Finding the pressure that gives InCu2Ag (F-43m) a chosen volume per atom

What pressure gives InCu2Ag (F-43m) a volume per atom of 14.853 Å³, within 0.040 Å³? WC calculations in SIESTA provide the answer. Calculations are available only at 0, 2, 4, 6 and 8 GPa.

The first run, at 6 GPa, gives 14.697 Å³.

So far the result is too low, and pressure lowers the volume per atom. The search therefore continues with 4 GPa, giving 14.878 Å³.

This meets the target of 14.853 Å³ within the tolerance after two runs.